The aim is to find which of 9 crystals that contain molybdenum has a density of states near the Fermi level of 0.33 states/eV per atom, within 0.02 states/eV per atom. The density of states near the Fermi level is calculated for one candidate at a time with SCAN in GPAW. Each candidate is listed below with its known mean atomic mass.

\begin{tabular}{lrr}
\hline
candidate & structure & mean atomic mass (u) \\
\hline
TiMoN2 & P-6m2 & 43.0 \\
NiMo3 & Cu3Au type & 86.6 \\
ReMoP2 & P-3m1 & 86.0 \\
HfMoN2 & P-6m2 & 75.6 \\
ZrMoN2 & P-6m2 & 53.8 \\
TaW2Mo & Pmmm & 161.1 \\
RuMoGe & P-6m2 & 89.9 \\
MoSi2 & I4/mmm & 50.7 \\
WMo & R-3m & 139.9 \\
\hline
\end{tabular}

The choice was guided by earlier results for crystals that contain molybdenum, in which a higher mean atomic mass mostly comes with a higher density of states near the Fermi level.

1. Starting with TiMoN2, the calculated density of states near the Fermi level is 0.27 states/eV per atom.
2. Because the result is too low, MoSi2 is calculated next, as its mean atomic mass of 50.7 u is higher. It gives 0.06 states/eV per atom.
3. This result for MoSi2 does not follow the rule of thumb, as it is further from the target. Other factors besides mean atomic mass must matter. Because the result is too low, RuMoGe is calculated next, as its mean atomic mass of 89.9 u is higher. It gives 0.33 states/eV per atom.

The search ends here, as this crystal fits the target. In total, three runs were made.